### Which pressure gives CdGeAs4P2 (P-6m2) the wanted density

Goal: find the pressure at which the density of CdGeAs4P2 (P-6m2) reaches 6.5 g/cm³, within 0.1 g/cm³. Calculations with PBE in CP2K 2026.2 are used to answer this. Runs can be done at 0, 3, 6 and 12 GPa only.

The search starts at 0 GPa, which gives 5.7 g/cm³. Current result is too low, and pressure raises the density. That points to 3 GPa, which comes out at 6.0 g/cm³. Fitting a straight line to the last pair of runs points to about 8.0 GPa. At 6 GPa, the nearest setting on offer, the result is 6.2 g/cm³. A straight line through the last two runs reaches the target near 10.5 GPa. The nearest available setting is 12 GPa, which gives 6.5 g/cm³. This meets the tolerance. Search finished.